## LaRu2Ge2 (I4/mmm): biaxial strain in the (110) plane needed for a given strain normal to the plane

At which biaxial strain in the (110) plane does the strain normal to the plane of LaRu2Ge2 (I4/mmm) reach −0.408 %, within 0.090 %? MACE-MPA-0 calculations in MACE answer this. The answer is limited to the computed settings, which are -2, -1, +1 and +2 %.

First run: +2 %, giving −0.915 %. So far the value is too low. It is known that a crystal that is stretched in a plane usually gets thinner across it. Accordingly −1 % is tried next and yields 0.458 %. Drawing a straight line through the last two runs puts the target near +0.9 %. The closest available setting is +1 %, which gives −0.453 %. The result lies within the tolerance, and the search stops here.